Among 9 crystals of space group Pm-3m that contain tellurium, we looked for an elastic constant C12 of 18 GPa, within 1 GPa. The elastic constant C12 was computed with MACE-MPA-0 in MACE 0.3.16 for one candidate at a time. Earlier calculations give the mean nearest-neighbour distance of every candidate. These values are listed below.

```
candidate  mean nearest-neighbour distance (Å)
Te                                       3.195
Na3TlTe3                                 3.174
Cd3PbTe4                                 3.129
Ba3GeTe4                                 3.440
Li3TlTe3                                 3.033
Zn3PbTe4                                 3.016
BaCd3Te4                                 3.224
Ca4Te3Se                                 3.151
Ba4TeSe3                                 3.390
```

Among crystals of space group Pm-3m that contain tellurium, a larger mean nearest-neighbour distance mostly goes with a lower elastic constant C12, according to earlier results. This trend guided the search.

1. The first calculation, for Na3TlTe3, gives 12 GPa.
2. The value is too low. The next candidate, Li3TlTe3, has a smaller mean nearest-neighbour distance of 3.033 Å and gives 19 GPa.

The result lies within the tolerance. This crystal is the one sought for a target of 18 GPa, found after two runs.